Our goal is an ionisation energy of 5.20 eV, within 0.10 eV, among 13 films with (11-20) faces. We run vdW-DF-cx in SIESTA 5.4.2 on one candidate at a time. Structure relaxation was done beforehand, using PBEsol.

Here are the band gaps of the candidates, all from earlier calculations.

| candidate | crystal structure | film | band gap (eV) |
|---|---|---|---|
| B2PN(11-20) | R3m | 8.7 Å | 0.20 |
| Al2AsP(11-20) | R3m | 7.9 Å | 1.23 |
| AlGa4P5(11-20) | R3m | 7.7 Å | 1.18 |
| Mg3P2(11-20) | P-3m1 | 12.4 Å | 1.05 |
| MgS2(11-20) | R-3m | 7.9 Å | 1.17 |
| InAgO2(11-20) | R-3m | 6.6 Å | 0.60 |
| AlInO3(11-20) | R3c | 10.3 Å | 1.85 |
| SnPbSeS(11-20) | R3m | 8.4 Å | 0.92 |
| CdPbSeS(11-20) | R3m | 4.1 Å | 1.90 |
| AlAuTe2(11-20) | R3m | 4.5 Å | 1.99 |
| Li2NbBiO6(11-20) | R-3 | 7.8 Å | 0.94 |
| Hf2TiSi3C6(11-20) | – | 10 Å, Ti at the surface | 0.54 |
| HfSiC2(11-20) | – | 10 Å, Hf at the surface | 0.78 |

For films with (11-20) faces, earlier results suggest that the band gap and the ionisation energy rise together: a larger band gap mostly means a higher ionisation energy. The choice of candidate follows this rule.

1. First we calculate Al2AsP(11-20) and get 5.45 eV.
2. That is too high, so we move to a crystal with a smaller band gap: Mg3P2(11-20), at 1.05 eV. It gives 4.16 eV.
3. A straight line through the last two results puts the target at a band gap of about 1.20 eV. Among the remaining candidates, AlGa4P5(11-20) comes nearest (1.18 eV), and it gives 5.31 eV.
4. Fitting a straight line to the last two results gives a band gap of about 1.17 eV. The best match left is MgS2(11-20) (1.17 eV), which comes out at 5.14 eV.

With this result, the crystal we were after has been found.